To find the biaxial strain in the (0001) plane for which the density of CdHgS2 (R3m) equals 6.39 g/cm³ within 0.02 g/cm³, we run a series of PET-OMAD-S calculations in UPET 0.3.1. We can run calculations at -2.4, -1.2, 0, +1.2 and +2.4 %, and at no other settings.

We start at 0 %, which gives 6.26 g/cm³.

It is well established that stretching a crystal usually lowers its density. With the current value too low, the sensible next choice is -1.2 %, and it yields 6.34 g/cm³.

A linear estimate from the last two results puts the target near -1.9 %. We therefore run at -2.4 %, the closest available setting, and obtain 6.42 g/cm³.

Settings -2.4 % and -1.2 % are neighbours, and the target of 6.39 g/cm³ lies between their results. Both are outside the tolerance, so the search ends here without success. Of the two, -2.4 % is closer, at 6.42 g/cm³. Joining the two results with a straight line suggests the target would be reached at about -1.9 %.